**Finding the biaxial strain in the (0001) plane at which ZrHf2TiSe8 (P-3m1) reaches a target strain normal to the plane**

In this section I look for the biaxial strain in the (0001) plane that brings the strain normal to the plane of ZrHf2TiSe8 (P-3m1) to 1.133 %, within 0.100 %, with calculations done in GPAW at the r2SCAN+D3(BJ) level. Only the settings -2.4, -1.2, +1.2 and +2.4 % were available for the runs.

The first run, at +2.4 %, gives -1.162 %. Physics gives a clear hint here: a crystal that is stretched in a plane usually gets thinner across it. With the value too low, the next setting to try was +1.2 %, and it produced -0.570 %. The last two runs give a straight line that meets the target at roughly -2.3 %, and the run at the closest available setting, -2.4 %, gives 1.074 %. This meets the target of 1.133 % within the tolerance, which brought the search to an end.